I wanted to know at which biaxial strain in the (001) plane the volume per atom of TiSiO4 (F-43m) would come to 21.112 Å³, within 0.020 Å³. This was worked out with PBE calculations in GPAW 26.7.0. The only settings at which runs could be carried out were -1.5, -0.75, 0, +0.75 and +1.5 %.

I started at +1.5 %, which gave 21.258 Å³.
At this point the value was too high. From physics, stretching a crystal usually gives it more volume. Following this, 0 % was run next and gave 21.114 Å³.
The result was within the tolerance, and the search ended here after two runs.